# In2AsP (Cm): mean nearest-neighbour distance against biaxial strain in the (001) plane

Task: find the biaxial strain in the (001) plane at which the mean nearest-neighbour distance of In2AsP (Cm) reaches 2.5655 Å, within 0.0010 Å. Calculations with LDA in CP2K 2026.2. Runs are available only at -0.8, 0, +0.8 and +1.6 %.

Run 1, at 0 %: 2.5521 Å. The result is too low, and stretching a crystal usually moves its atoms apart. That points to +0.8 %, which was run next and gives 2.5600 Å.

From a linear fit to the last two runs, target near +1.36 %. Closest setting +1.6 % gives 2.5659 Å. The result is close enough to 2.5655 Å. Search ends.